Which of 13 crystals of space group Amm2 has a Debye temperature of 392 K, within 10 K? The Debye temperature is calculated with PBEsol in the unnamed code, one candidate at a time. The volume per atom of each candidate, taken from earlier calculations, is listed below.

| candidate | volume per atom (Å³) |
|---|---|
| GaIn3As2P2 | 25.3 |
| TaWSi2Ge2 | 14.6 |
| Al2In2BiAs3 | 27.5 |
| Al4As3P | 22.2 |
| MgZnCd2O4 | 13.8 |
| Ti2Pd3MoGe3 | 15.1 |
| YBi3Se2O4 | 17.9 |
| TaW2CN2 | 10.3 |
| VW2CN2 | 9.6 |
| La2SiGe | 25.4 |
| Ga4As3P | 22.0 |
| NbW2CN2 | 10.4 |
| Ta5Mo3N8 | 10.2 |

Earlier results for crystals of space group Amm2 show that those with a larger volume per atom mostly have a lower Debye temperature. This trend, which holds for crystals of space group Amm2, was used to guide the choice.

1. First run, TaWSi2Ge2: Debye temperature 514 K.
2. Too high. Next is Ga4As3P, whose volume per atom is larger (22.0 Å³). Result: 354 K.
3. Since the result is too low, YBi3Se2O4 follows, its volume per atom being smaller at 17.9 Å³. It gives 262 K.
4. Contrary to expectation, YBi3Se2O4 lies further from the target. So the volume per atom alone does not decide the outcome, and the search goes on. Since the result is too low, Ti2Pd3MoGe3 follows, its volume per atom being smaller at 15.1 Å³. It gives 397 K.

This crystal is the one sought, and the search ends here.